Target elastic constant C11 among crystals that contain indium

This page records a search among 12 crystals that contain indium for an elastic constant C11 of 129.15 GPa, within 7.00 GPa. Each candidate is calculated in turn with PBE in SIESTA. From earlier calculations, the following values of volume per atom are available for the candidates:

| candidate | structure | volume per atom (Å³) |
|---|---|---|
| AlIn3N4 | P3m1 | 14.994 |
| YIn3 | Cu3Au type | 25.206 |
| La3InC | Pm-3m | 29.215 |
| Cs2ScInBr6 | Fm-3m | 38.357 |
| InAlSb2 | R3m | 33.398 |
| InP | wurtzite | 26.779 |
| InPt3 | Cu3Au type | 16.681 |
| Sc3InC | Pm-3m | 18.968 |
| AlInAs2 | R3m | 26.678 |
| GaInAsN | R3m | 19.986 |
| NaInO | half-Heusler | 19.434 |
| Cs2InSbBr6 | Fm-3m | 40.062 |

Earlier results for crystals that contain indium show that those with a larger volume per atom mostly have a lower elastic constant C11. This was used to guide the choice of candidates.

The search is started with InPt3. Its elastic constant C11 is found to be 242.81 GPa. Too high a value is found, so the search moves to a larger volume per atom. For La3InC, with 29.215 Å³, 107.64 GPa is obtained. Following a straight line through the last two results, a volume per atom of about 27.220 Å³ should fit. InP, with 26.779 Å³, is the nearest remaining and gives 104.87 GPa. With InP, the result moved away from the target instead of toward it. The volume per atom is evidently not all that counts, and further candidates are tried. Since the value is too low, a smaller volume per atom is looked for. YIn3 (25.206 Å³) is chosen and gives 86.91 GPa. Against the rule of thumb, YIn3 led further from the target, which shows that more than the volume per atom matters. The search is continued nonetheless. Since the value is too low, a smaller volume per atom is looked for. GaInAsN (19.986 Å³) is chosen and gives 130.48 GPa. The search is complete at this point. The crystal sought is this one, found after five runs.